**Biaxial strain in the (001) plane as a route to a target minimum direct gap in Si3Ge3N8 (C2)**

Calculations with PBE+D3(BJ) in CP2K are used to find at which biaxial strain in the (001) plane the minimum direct gap of Si3Ge3N8 (C2) comes to 3.125 eV, within 0.020 eV. Prior to the calculations, PBEsol was used to relax the crystal structures. Runs could be performed at -1.6, -0.8, 0, +0.8 and +1.6 % and at no other settings.

To begin with, a run at -1.6 % gives 3.228 eV.

With the first run placed at the extreme end of the range and its result too high, the search could only move in one direction. 0 % was therefore tried next, giving 3.117 eV.

Since this is within the tolerance of the target value, the search was complete after two runs.

Between the runs, interpolation gives about -0.115 % as the point where 3.125 eV is reached exactly.